At which biaxial strain in the (0001) plane does the strain normal to the plane of AlCuO2 (R-3m) reach −0.239 %, within 0.050 %? To answer this I ran calculations with r2SCAN in VASP. As it stands, we can compute results at -1.6, -0.8, +0.8 and +1.6 % and at no other settings.

A first run at +1.6 % gave a value of −0.479 %.

With the result too low, I relied on the fact that a crystal that is stretched in a plane usually gets thinner across it. That points towards −0.8 %, which gave 0.239 %.

On a straight line through the two latest runs, the target falls at about +0.80 %. The run at +0.8 %, the closest available, gave −0.237 %.

With this result the target is met within the tolerance, after three runs.

The runs described above are listed below in the order in which they were made.

| strain (%) | normal strain (%) |
|---|---|
| 1.6 | −0.479 |
| −0.8 | 0.239 |
| 0.8 | −0.237 |